Using VASP with HSE03, I determine at which thickness of a film with (11-20) faces the band gap of In2PN (P3m1) is 1.095 eV, to within 0.020 eV. I took the crystal structures from a previous relaxation with PBE. The set of settings I can compute is fixed to 3.9, 5.8, 7.8 and 9.7 Å, and no other setting can be checked.

The first run, at 9.7 Å, gives 0.575 eV. I began at the extreme setting of the range. That result fell short of the target, which leaves only the settings on one side. With 7.8 Å I get 1.039 eV.

The value moved toward the target without reaching it, so I continue to 5.8 Å. It gives 1.091 eV. The result lies within the tolerance. I end the search after three runs.